We want the volume per atom of TiNiGe2 (Pmn2_1) to equal 14.17 Å³, within 0.02 Å³. The setting we vary is the biaxial strain in the (001) plane. Each run is a PBEsol calculation in VASP. Keep in mind that only a few settings are available. They are -2.25, -1.5, -0.75 and 0 %.

We begin at 0 %. The first run gives 14.32 Å³. The current value is too high. Here the physics helps, since stretching a crystal usually gives it more volume. The next setting is therefore -0.75 %. It gives 14.17 Å³. We have hit the target within the tolerance. The search is over.